In this protocol the work function of 15 films that contain thallium is calculated one crystal after the other with PBEsol in GPAW until one of them reaches 3.21 eV within 0.06 eV.

Earlier calculations provide the mean nearest-neighbour distance for every candidate, and these values are collected in the table below.

```
candidate,crystal structure,film,mean nearest-neighbour distance (Å)
Cr4AlTl(110),–,"8 Å, Tl at the surface",2.3379
Ta2AlGa4Tl(100),–,"8 Å, Tl at the surface",2.7210
MgAlTlCu(001),–,"7 Å, Tl at the surface",2.6383
Sr2Tl3Bi3(111),–,"12 Å, Tl at the surface",3.3637
TlBiS2(11-20),R-3m,6.1 Å,2.8266
Zr9Tl2Cd(111),–,"8 Å, Tl at the surface",3.0385
MgTl2(0001),–,"7 Å, Tl at the surface",2.9604
Ga2InTl3C3(10-10),P-62m,21.4 Å,2.3609
Al3GaTl(001),–,"12 Å, Tl at the surface",2.8260
BaTl2(10-10),P6_3/mmc,13.6 Å,3.2680
LiTlGe(10-10),P6_3mc,15.6 Å,2.7417
InTlPd6(100),–,"8 Å, Tl at the surface",2.7318
In2TlSn3(010),–,"10 Å, Tl at the surface",3.1533
Li2TlCd(110),F-43m,9.5 Å,2.8452
NaTl(001),Fd-3m,7.5 Å,3.2524
```

Since earlier results for films that contain thallium show a smaller work function mostly accompanying a larger mean nearest-neighbour distance, this relation serves as a guide in the search.

1. The first candidate is Ga2InTl3C3(10-10), for which the work function comes out as 3.78 eV.
2. To bring the value down toward the target, a crystal with a larger mean nearest-neighbour distance is chosen next: LiTlGe(10-10), at 2.7417 Å, which gives 4.05 eV.
3. For LiTlGe(10-10) the result departs from the target instead of approaching it, so the mean nearest-neighbour distance cannot be all that matters. The search goes on from here. Since the result lies above the target, we turn to a crystal with a larger mean nearest-neighbour distance, namely BaTl2(10-10) at 3.2680 Å. It gives 3.97 eV.
4. Because the last result is too high, we move to Sr2Tl3Bi3(111), whose mean nearest-neighbour distance of 3.3637 Å is larger. The calculation yields 3.22 eV.

With this value inside the tolerance, the crystal sought has been found, and the search ends after four runs.